**Screening crystals of space group I-42d by band gap**

This section searches 9 crystals of space group I-42d for a band gap of 2.01 eV within 0.10 eV. Each candidate is calculated in turn with PBEsol in ABINIT. We use crystal structures that were relaxed beforehand with PBE. We start from the known mean atomic mass of the candidates, listed below.

```
candidate  mean atomic mass (u)
SiO2                         20
MgSiN2                       20
ZnCl2                        45
ScInN2                       47
CuInS2                       61
GaInN2                       53
MgSiP2                       29
GaCuS2                       49
MgSiAs2                      51
```

For crystals of space group I-42d, earlier results link a higher mean atomic mass to a mostly smaller band gap, and the search relies on this link.

1. We begin with ZnCl2, which gives 3.98 eV.
2. The value exceeds the target, so we move to CuInS2, whose mean atomic mass of 61 u is higher. It gives 0.00 eV.
3. Drawing a straight line through the two latest results, we expect the target at a mean atomic mass of about 53 u. We take GaInN2, at 53 u the closest left, and obtain 0.25 eV.
4. This is too low, so we turn to a crystal with a lower mean atomic mass: ScInN2, with 47 u, which gives 1.76 eV.

After four runs, the search ends without a match. The results so far and the rule that guides the search place the wanted crystal at a mean atomic mass between 45 u and 47 u, yet none of the untried candidates falls in this range. The closest result is that of ScInN2, at 1.76 eV.